For CaF2 (Pnma), the pressure required for a band gap of 7.83 eV within 0.03 eV is located by successive PBEsol runs in the unnamed plane-wave code. Calculations are available only at the following settings: -1, 0, 0.3, 0.7, 1.5, 3, 5, 7.5 and 10 GPa.

The first run, at 0 GPa, gives 7.71 eV.

Too low. To determine the trend, a second run is made at 0.7 GPa, yielding 7.77 eV.

From a straight line through the last two runs, the target lies at about 1.40 GPa. The run at 1.5 GPa, the closest available setting, gives 7.84 eV.

This meets the target of 7.83 eV within tolerance, and the search stops.